To identify which of 9 crystals that contain chromium has a degree of spin polarisation near the Fermi level of 61.5 % within 3.0 %, we calculate the candidates one at a time with LDA in SIESTA 5.4.2. The structures come from a prior relaxation with rev-vdW-DF2.

Each candidate's mean atomic mass, known in advance, appears in the table below.

| candidate | structure | mean atomic mass (u) |
|---|---|---|
| CrS2 | CdI2 type | 39 |
| Cr2Ge2O5 | P-3m1 | 37 |
| Cr2GePbO6 | P4mm | 48 |
| CrSeS | P3m1 | 54 |
| CrPtSe4 | P-3m1 | 94 |
| TaCrTe4 | P2/m | 124 |
| CrTl2Ni3Se4 | P-4m2 | 95 |
| CrPI | P-6m2 | 70 |
| Zn3CrTl2Se4 | P-4m2 | 97 |

The choice follows a trend from earlier results for crystals that contain chromium: those with a higher mean atomic mass mostly show a lower degree of spin polarisation near the Fermi level.

The first candidate, CrS2, gives 83.9 %. Being above the target, this points to a crystal with a higher mean atomic mass, and CrSeS, at 54 u, yields 76.7 %. The last two results place the target at a mean atomic mass of about 86 u on a straight line. Nearest among the remaining crystals is CrPtSe4 (94 u), which gave 59.6 %. With this result, the search finds the crystal that matches the target of 61.5 %.